To find the strain along [1-100] under uniaxial stress at which GaAlP2 (R3m) has a density of 3.05 g/cm³, within 0.01 g/cm³, a series of GFN1-xTB calculations was run in tblite. Runs can be performed at -3, -1.5, 0, +1.5 and +3 %, and at no settings in between.

Starting from -1.5 %, the first result is 3.03 g/cm³.

At this point the result is too low. It is known that stretching a crystal usually lowers its density. This points the search toward -3 %, where the value is 3.05 g/cm³.

Since this falls within the tolerance, the search is finished.